Finding a target effective electron mass within crystals that contain zinc

Using GLLB-SC in GPAW, I calculate the effective electron mass of 11 crystals that contain zinc one at a time until one gives 0.241 mₑ within 0.010 mₑ. Before these calculations, the structures were relaxed with r2SCAN. The minimum direct gap of each candidate is known from earlier calculations and is listed below.

\begin{tabular}{lr}
\hline
candidate & minimum direct gap (eV) \\
\hline
ZnCd3Te2Se2 (P3m1) & 0.82 \\
MgHf2ZnO6 (R3) & 7.56 \\
Zn5CdS6 (P3m1) & 2.97 \\
ZnHgS2 (P3m1) & 1.06 \\
Mg3ZnSe4 (P-43m) & 3.96 \\
ZnCdSeS (P3m1) & 1.79 \\
Zn2BeHg3S6 (Cm) & 1.44 \\
ZnCdSe2 (P3m1) & 1.51 \\
ZnGeN2 (R-3m) & 2.08 \\
ZnCdHgTe3 (Imm2) & 0.64 \\
Mg3Zn3Cd2S8 (Cmm2) & 3.93 \\
\hline
\end{tabular}

Among crystals that contain zinc, those with a larger minimum direct gap have mostly shown a larger effective electron mass in earlier results. I relied on this when selecting candidates.

Starting with ZnCdSeS, I obtain an effective electron mass of 0.142 mₑ. Since the value is below the target, I choose Zn5CdS6, whose minimum direct gap is larger at 2.97 eV. Its result is 0.204 mₑ. A linear estimate gives a minimum direct gap of about 3.67 eV. The nearest remaining candidate is Mg3Zn3Cd2S8 with 3.93 eV, and its result is 0.243 mₑ. It matches the target of 0.241 mₑ, so the search ends with this crystal.